### La2SO2 (P-3m1): setting the minimum direct gap by means of the pressure

Which pressure brings the minimum direct gap of La2SO2 (P-3m1) to 3.273 eV, within 0.010 eV, was established by successive PBE calculations with Elk 10.4.9. The crystal structures used in these calculations had previously been relaxed with PBEsol. Calculations are available only at 0, 2, 4, 6 and 8 GPa, so the search is confined to these settings.

The value obtained at 8 GPa, the starting point, is 3.466 eV. With the first run placed at one end of the range of settings and its result too high, the remaining candidates all lay on one side, and the following run, at 6 GPa, gave 3.426 eV. The straight line connecting the two latest results crosses the target at about −1.6 GPa, and the nearest available choice, 0 GPa, gives 3.276 eV. The result of 3.276 eV at 0 GPa lies within the tolerance, and the search ends after three runs.